**Finding the pressure that gives Nb2Si3C5 (R3m) a chosen volume per atom**

For Nb2Si3C5 (R3m), we look for the pressure at which the volume per atom comes to 11.622 Å³, within 0.020 Å³. Each run is a calculation with PBEsol in VASP 6.6.1. Calculations are available only at the following settings: 0, 2, 4 and 6 GPa.

At 0 GPa, the first calculation gives 11.737 Å³.

The value so far is too high. Since pressure lowers the volume per atom, the next setting should lie on the side this indicates, so we try 2 GPa. It gives 11.626 Å³. The result lies within the tolerance, so no further runs are needed.